The mean nearest-neighbour distance of Mg2Zn3O5 (R3m) and the pressure needed to hit the target

To see where the mean nearest-neighbour distance of Mg2Zn3O5 (R3m) comes to 1.935 Å within 0.002 Å, I varied the pressure and calculated each case with rigid-ion Morse in LAMMPS. Runs are possible only at 0, 2, 4, 6 and 8 GPa.

I began with 0 GPa, which gave 1.966 Å. The value so far was too high. Since pressure usually brings the atoms closer together, I knew which side to go to, and the next run at 4 GPa gave 1.950 Å.

A straight line through the last two runs reaches the target at about 7.7 GPa. The nearest setting I could use was 8 GPa, and it gave 1.935 Å. This meets the target of 1.935 Å within the tolerance, and I ended the search after three runs.